**Finding the biaxial strain in the (001) plane that gives MgAuSb (half-Heusler) a chosen volume per atom**

We want to know at which biaxial strain in the (001) plane the volume per atom of MgAuSb (half-Heusler) comes to 22.225 Å³, allowing a deviation of 0.030 Å³. Calculations with HSE06 in VASP give the answer. The set of allowed settings is limited to -2, -1, 0, +1 and +2 %.

The first run, at +1 %, gives 22.703 Å³. We know that stretching a crystal usually gives it more volume. With the current value too high, this points to -1 % as the next setting, which gives 22.377 Å³. From the last two runs, a linear estimate gives about -1.9 %. The run at -2 %, the nearest setting available, yields 22.219 Å³. Since this is close enough to 22.225 Å³, the search is complete.